Here we have 10 crystals of space group Pmc2_1. We want one whose Debye temperature is 459.6 K, give or take 10.0 K. The runs use PET-OMat-S in UPET, one candidate at a time.

The known values of the mean atomic mass are these:

```
candidate  mean atomic mass (u)
VCo4Ge                       60
TiWSi2                       72
VCo2WSi2                     68
TaPt2Si3                    109
TaSbO5                       55
NiPdPtSi                     97
TiPtGe2                      97
NbPt2Si3                     95
Pd2SiGe                      78
Ta2NbN3                      83
```

We choose the next candidate with a rule from earlier results. For crystals of space group Pmc2_1, the Debye temperature is mostly lower when the mean atomic mass is higher. First we calculate TaPt2Si3. Its Debye temperature is 345.7 K. This is too low. So we pick a crystal with a lower mean atomic mass: NbPt2Si3, with 95 u. It gives 368.4 K. Too low. We need a lower mean atomic mass, so we take Pd2SiGe (78 u). It gives 313.1 K. The result for Pd2SiGe moved away from the target, against the rule of thumb. So the mean atomic mass is not all that counts. We continue the search. Being too low, this led us to a candidate with a lower mean atomic mass, namely TaSbO5 (55 u), for which the calculation gives 459.4 K. With this crystal the search is complete.